# Finding the biaxial strain in the (100) plane that gives ReWSe4 (Cm) a target volume per atom

I look for the biaxial strain in the (100) plane at which the volume per atom of ReWSe4 (Cm) comes to 19.872 Å³, within 0.030 Å³, using PBE+D3(BJ) in the unnamed code. I could only run the calculations at -0.8, 0, +0.8 and +1.6 %.

The run at 0 % comes first and gives 19.697 Å³.

So far the result is too low, and stretching a crystal usually gives it more volume. I therefore tried +1.6 % next and got 20.076 Å³.

From a straight line through the last two points, the target should lie at about +0.74 %. The closest setting I can use is +0.8 %, and it gives 19.888 Å³.

This is within the tolerance, so I stopped after three runs.